One of 14 crystals that contain zirconium with a minimum direct gap of 1.4 eV, within a tolerance of 0.1 eV, is sought. The candidates are calculated in turn with PBEsol, using GPAW.

Values of the formation energy are available from earlier calculations for all candidates and are summarised in the following table.

<table>
<tr><th>candidate</th><th>formation energy (eV/atom)</th></tr>
<tr><td>ZrZnCu2S4 (I-42m)</td><td>-0.81</td></tr>
<tr><td>ZrGe3O8 (C222)</td><td>-2.08</td></tr>
<tr><td>ZrHfS4 (P-4m2)</td><td>-1.40</td></tr>
<tr><td>ZrZnCu2Se3S (P1)</td><td>-0.65</td></tr>
<tr><td>ZrS2 (Pca2_1)</td><td>-1.55</td></tr>
<tr><td>ZrSiGe2O6 (Pmm2)</td><td>-2.11</td></tr>
<tr><td>CaZr2SnO6 (P4/mmm)</td><td>-2.80</td></tr>
<tr><td>Sr2ZrTiO6 (Fm-3m)</td><td>-3.29</td></tr>
<tr><td>ZrSn3Se2S6 (Cm)</td><td>-0.65</td></tr>
<tr><td>ZrSnO3 (P4mm)</td><td>-2.49</td></tr>
<tr><td>ZrSnO4 (Pc)</td><td>-2.62</td></tr>
<tr><td>ZrGe2SnO6 (Amm2)</td><td>-1.80</td></tr>
<tr><td>BaSrZrHfO6 (Pmmm)</td><td>-3.37</td></tr>
<tr><td>BaZrS3 (P3m1)</td><td>-1.67</td></tr>
</table>

The choice is guided by a trend seen in earlier results for crystals that contain zirconium: among them, a higher formation energy mostly goes with a smaller minimum direct gap.

The calculation is first performed for BaSrZrHfO6, yielding a minimum direct gap of 3.4 eV. Since the value exceeds the target, a candidate with a higher formation energy is chosen, namely ZrHfS4 (-1.40 eV/atom). The calculation yields 0.8 eV. A straight line through the last two points meets the target at a formation energy of about -1.85 eV/atom. The candidate nearest to this among those left is ZrGe2SnO6 (-1.80 eV/atom), which gives 1.6 eV. From a straight line through the two most recent results, a formation energy of about -1.70 eV/atom is expected to meet the target. The next candidate is BaZrS3, whose formation energy of -1.67 eV/atom comes closest, and the result is 1.5 eV. The result lies within the tolerance of the target, so this is the crystal that was looked for, and the search is concluded after four runs.